The aim is to find which of 13 crystals of four elements has a mean nearest-neighbour distance of 2.139 Å, within 0.020 Å. The mean nearest-neighbour distance is calculated for one candidate at a time, with MACE-MPA-0 in MACE.

For all candidates, the mean atomic mass is known in advance. It is listed in the following table.

```
candidate,structure,mean atomic mass (u)
Ti2SnPbO6,P4/mmm,51.8
BaTiIr6Si4,P6/mmm,120.9
ZrHfCN,P2_1/m,73.9
ZnCdSeS,P3m1,72.2
MnCoNiS4,Imma,43.0
MnCoPtGe,F-43m,95.4
Ni3PtSi2Ge2,Amm2,71.6
Ti3WSi2Ge2,Pmmm,66.1
Na2TeH2O,Pm,31.9
La2HfPbO6,R-3,76.0
Zr4SeC2S,P-6m2,62.5
Mg8ZnCdO10,P2/m,26.6
NiPt5Si5Ge,Pm,103.9
```

Within crystals of four elements, earlier results show a trend. Those whose mean atomic mass is higher mostly have a mean nearest-neighbour distance that is larger. This trend guides which candidate is taken next.

The search starts with BaTiIr6Si4, which gives 2.547 Å. Since the result is too high, La2HfPbO6 is chosen next for its lower mean atomic mass of 76.0 u. It yields 2.203 Å. Line through the last two results: mean atomic mass ≈ 67.6 u. Nearest candidate left is Ti3WSi2Ge2 at 66.1 u. It gives 2.587 Å. Contrary to expectation, Ti3WSi2Ge2 lies further from the target. This shows that the mean atomic mass alone does not decide the outcome. Since the result is too high, Mg8ZnCdO10 is chosen next for its lower mean atomic mass of 26.6 u. It yields 2.132 Å. This crystal is therefore the one that was sought.